For 12 crystals of space group R3 that contain oxygen, the aim was to find one with a band gap of 1.61 eV, within 0.20 eV. The band gap was obtained one candidate at a time, with PBEsol in SIESTA.

Earlier calculations have already provided the formation energy of every candidate. These values are listed here:

| candidate | formation energy (eV/atom) |
|---|---|
| InCuSn2O6 | -1.47 |
| Sc2SnPbO6 | -2.64 |
| TiCoNiSnO6 | -1.70 |
| ZnCdSiGeO6 | -2.01 |
| InCuGe2O6 | -1.51 |
| InCuSi2O6 | -2.13 |
| ScGaIn6O12 | -1.93 |
| ScAl3Ga4O12 | -2.59 |
| La4Y2O9 | -3.61 |
| ScAl2BiO6 | -2.75 |
| Cu2SiSnO6 | -1.42 |
| Sc3AlO6 | -3.56 |

Among crystals of space group R3 that contain oxygen, earlier results indicate that the band gap is mostly smaller where the formation energy is higher. This served as a guide in the search.

The search was started with TiCoNiSnO6, which gave 0.00 eV. Too low a result was obtained, and the next candidate, ScAl3Ga4O12, was picked for its lower formation energy of -2.59 eV/atom. Its result is 3.97 eV. A linear estimate from the last two results places the target at a formation energy of about -2.06 eV/atom. The nearest remaining candidate is ZnCdSiGeO6, at -2.01 eV/atom, which gave 2.44 eV. The result exceeded the target, and ScGaIn6O12, whose formation energy was -1.93 eV/atom, was chosen for its higher formation energy. It gave 1.65 eV. This agrees with the target of 1.61 eV within the tolerance, and the search was concluded with this crystal. In total, four runs were made.